### Tuning the transverse strain of HfTi2C3 (C2/m) by strain along [100] under uniaxial stress

To pin down the strain along [100] under uniaxial stress at which HfTi2C3 (C2/m) had a transverse strain of −0.230 %, within 0.040 %, a series of PBE runs was made in GPAW. Only a fixed set of settings was available for the simulations: -2, -1, +1 and +2 %.

At +2 %, the starting point, the result was −0.423 %.

The value so far was too low. Since a crystal that is stretched in one direction usually shrinks across it, the next run used +1 %, which gave −0.217 %.

The value was within the tolerance of the target, which ended the search after two runs.

An interpolation between the runs put the exact value of −0.230 % at about +1.06 %.